The search concerned 10 crystals of three elements. A band gap of 3.49 eV, with a tolerance of 0.10 eV, was to be found, and the candidates were calculated one at a time at the PBE0 level with PySCF 2.15.1. The geometries used were obtained from a preceding relaxation with r2SCAN.

The table below gives the previously known mean atomic mass of each candidate.

| candidate | mean atomic mass (u) |
|---|---|
| GaAl3As4 (P-43m) | 56 |
| LaAuPb (P6_3mc) | 181 |
| SnPb3S4 (Cmmm) | 109 |
| SiGeO4 (Cmmm) | 27 |
| Tl3AsS3 (R3m) | 112 |
| RbCdSb (P4/nmm) | 107 |
| CsSbI4 (Cmmm) | 127 |
| RbLiSe (half-Heusler) | 57 |
| KAgBr2 (P-3m1) | 77 |
| Pb3Te2Se (P-3m1) | 159 |

Since, for crystals of three elements, a higher mean atomic mass has mostly been accompanied by a smaller band gap in earlier results, candidates are chosen with this in view.

For SnPb3S4, calculated first, the result was 1.09 eV. Since the last result was too low, a candidate with a lower mean atomic mass was taken. For RbLiSe (57 u), 3.53 eV was obtained. This crystal is therefore the one that was sought, and the search is ended.